**Searching among crystals that contain magnesium for a target effective hole mass**

Which of 11 crystals that contain magnesium has an effective hole mass of 0.555 mₑ, within 0.050 mₑ, is settled here by calculating the candidates one after another with WC in FLEUR. Relaxed structures were taken from a prior step with PBE. Earlier calculations give the band gap of each candidate, as listed below.

<table>
<tr><th>candidate</th><th>structure</th><th>band gap (eV)</th></tr>
<tr><td>Mg2TiSiO6</td><td>R3</td><td>3.368</td></tr>
<tr><td>Mg3SO2</td><td>P-3m1</td><td>0.414</td></tr>
<tr><td>MgTe</td><td>zinc blende</td><td>2.201</td></tr>
<tr><td>Mg2AsI</td><td>R3m</td><td>0.638</td></tr>
<tr><td>BaMg2AsP</td><td>P4mm</td><td>1.119</td></tr>
<tr><td>MgZnO2</td><td>P-4m2</td><td>1.801</td></tr>
<tr><td>SrMgS2</td><td>R-3m</td><td>2.523</td></tr>
<tr><td>CsMgCl3</td><td>P6_3/mmc</td><td>5.020</td></tr>
<tr><td>MgO</td><td>rock salt</td><td>4.425</td></tr>
<tr><td>MgZnTe2</td><td>P-4m2</td><td>1.361</td></tr>
<tr><td>MgZnO2</td><td>R-3m</td><td>2.349</td></tr>
</table>

As earlier results for crystals that contain magnesium show, those with a larger band gap tend to have a larger effective hole mass, which serves as a guide in choosing candidates. Starting with CsMgCl3, the calculation gives 2.314 mₑ. The result is too high, so the next candidate should have a smaller band gap: Mg2AsI, at 0.638 eV, which gives 0.304 mₑ. According to a linear estimate from the last two results, the target lies at a band gap of about 1.185 eV. Among those left, BaMg2AsP is nearest (1.119 eV) and gives 0.521 mₑ. This crystal is therefore the one that was sought.